The lattice parameter c of K4Cd2CS2 (P4/mmm) should come to 9.76 Å, within 0.02 Å. Runs with r2SCAN in the unnamed code search for the pressure that gives it. Calculations can be done at 0, 0.5, 1, 1.5 and 2 GPa and at no other settings.

At 0 GPa, the first run gives 9.99 Å.

Because pressure usually shortens the lattice parameters, a value that is too high points to 1 GPa as the next setting. It gives 9.82 Å.

Drawing a straight line through the last two results puts the target near 1.35 GPa. The closest available setting is 1.5 GPa, which gives 9.75 Å.

The target, 9.76 Å, is reached within tolerance, so the search ends here after three runs.